**Finding a crystal of the right ionisation energy among films that contain mercury**

The task is to find which of 8 films that contain mercury has an ionisation energy of 6.082 eV, within 0.040 eV. The ionisation energy is calculated for one candidate at a time, with PBEsol in GPAW with local orbitals.

The following table gives the band gap of every candidate, as found in earlier calculations.

```
candidate          crystal structure                    film  band gap (eV)
MgHgTeSe(11-20)                 P3m1                   6.7 Å           1.57
HgSe(10-10)                 wurtzite                  11.3 Å           0.31
ZnHgS2(11-20)                   P3m1                   3.9 Å           2.35
Cd2HgTe2Se(11-20)               P3m1                   9.0 Å           1.10
Hg2SeS(110)                        –   9 Å, S at the surface           0.62
CdHgTeS(11-20)                  P3m1                   8.7 Å           1.11
Hg2TeSe(110)                       –  9 Å, Te at the surface           0.50
HgTe(110)                zinc blende                   6.9 Å           0.81
```

Within films that contain mercury, those with a larger band gap have in earlier results mostly shown a higher ionisation energy, so the band gap serves as a guide when choosing among the candidates.

Beginning with MgHgTeSe(11-20), we find an ionisation energy of 5.691 eV.

Since the result is below the target, we turn to a crystal with a larger band gap, namely ZnHgS2(11-20) (2.35 eV). It gives 6.087 eV.

This crystal satisfies the target of 6.082 eV, which ends the search.